Among 13 crystals of four elements, we seek one with a formation energy of −2.81 eV/atom (within 0.10 eV/atom). Candidates are calculated singly, with r2SCAN in VASP, until one meets this. For each candidate we already know the mean atomic mass, as listed below.

| candidate | structure | mean atomic mass (u) |
|---|---|---|
| K6NbSbSe8 | R3 | 67.56 |
| Al3NiCuPt | P4mm | 66.38 |
| LaLuMgO4 | I4mm | 57.45 |
| Ta3Nb3C5N | Pm | 74.64 |
| Ti3Mo3C2N4 | P3m1 | 42.63 |
| KNaNb2O6 | R3 | 34.39 |
| Nb6Si2CN3 | Amm2 | 55.64 |
| ScAlCdTe4 | I-4 | 99.25 |
| ZnBePb2As4 | I-42m | 98.56 |
| BaTiAl2O6 | R32 | 33.52 |
| ScCuSeS | Pmm2 | 54.88 |
| MgZn3Bi2S | P4/mmm | 95.78 |
| Y2GaInAs4 | P4/mmm | 82.76 |

Within crystals of four elements, earlier calculations suggest that a higher mean atomic mass usually comes with a higher formation energy. That tendency guides which candidate is tried next. For the first candidate, ZnBePb2As4, the formation energy comes out at −0.11 eV/atom. That is too high, so the next candidate is a crystal with a lower mean atomic mass: Ti3Mo3C2N4, whose mean atomic mass is 42.63 u. It gives −0.91 eV/atom. Since the value exceeds the target, the next candidate should have a lower mean atomic mass. This is BaTiAl2O6, at 33.52 u, which yields −2.99 eV/atom. Assuming a straight line through the last two results gives an estimated mean atomic mass of 34.31 u. Of the candidates still open, KNaNb2O6, with 34.39 u, is closest. It gives −2.80 eV/atom. The result fits the target, so this is the crystal in question. In all, four runs were made.